Which of 12 crystals of space group P-1 that contain oxygen has a density of 6.210 g/cm³, within 0.200 g/cm³? Candidates are calculated one at a time, using MACE-MPA-0+D3(BJ) in MACE. For every candidate, the mean atomic mass is already known:

```
candidate       mean atomic mass (u)
Al2Si4O11                      20.13
SiGeSn2O8                      38.84
TeH5C9ClO                      17.19
AsP2H5O10                      16.77
NaBH8O7                         9.05
Na2CaZrO4                      30.16
In8SiGeO16                     49.05
NbBiO4                         60.98
In2PO5                         42.58
Ba2Sr2ZrHf3O12                 63.43
Na4Zn2GeSnO8                   33.88
RbBH8O7                        12.73
```

Earlier results for crystals of space group P-1 that contain oxygen show a trend. Those with a higher mean atomic mass mostly have a higher density. This guides the choice.

Candidate one is NbBiO4. Result: 7.355 g/cm³.

The value lies above the target. A candidate with a lower mean atomic mass is needed. In8SiGeO16, at 49.05 u, gives 6.089 g/cm³.

This is the crystal sought. The search ends after two runs.